## Finding a crystal with a given band gap among crystals that contain zinc

Which of 10 crystals that contain zinc has a band gap of 0.41 eV, within 0.10 eV? To answer this, the band gap of one candidate after another is calculated with r2SCAN in VASP. The crystal structures used here had been relaxed beforehand with PBE. The table below gives the known mean atomic mass of every candidate.

| candidate | structure | mean atomic mass (u) |
|---|---|---|
| Mg3ZnSi2O8 | R-3m | 23 |
| ZnCdO2 | P-4m2 | 52 |
| NbVZnCdO7 | P1 | 39 |
| ZnS | NiAs type | 49 |
| ZnSnO2 | P-6m2 | 54 |
| Zn3Cd2O5 | R3m | 50 |
| Zn4HgTeSe4 | Imm2 | 91 |
| MgZn5O6 | P-4m2 | 37 |
| ZnHgS2 | P3m1 | 83 |
| Zn3WPb3Sb2O14 | P321 | 64 |

Earlier results for crystals that contain zinc show that those with a higher mean atomic mass mostly have a smaller band gap. This trend guides the choice of the next candidate.

We begin with Mg3ZnSi2O8, for which the calculation gives 4.26 eV.

Since the last result is too high, ZnHgS2 is chosen next for its higher mean atomic mass of 83 u. The calculation gives 0.38 eV.

That value is close enough to the target of 0.41 eV, so this crystal is the one sought.